## Search over thickness of a film with (11-20) faces for a chosen minimum direct gap of AlBPN (P3m1)

The task is to find the thickness of a film with (11-20) faces at which the minimum direct gap of AlBPN (P3m1) reaches 1.700 eV, within 0.020 eV. Each run is a PBE calculation in the unnamed code. The workflow accepts 6.3, 7.9, 9.5 and 11.1 Å as settings and no others.

The first run, at 9.5 Å, gives 1.606 eV.

The result lies below the target. To find the direction, a second run at 7.9 Å is needed, and it gives 1.708 eV.

That lies within the tolerance, which ends the search.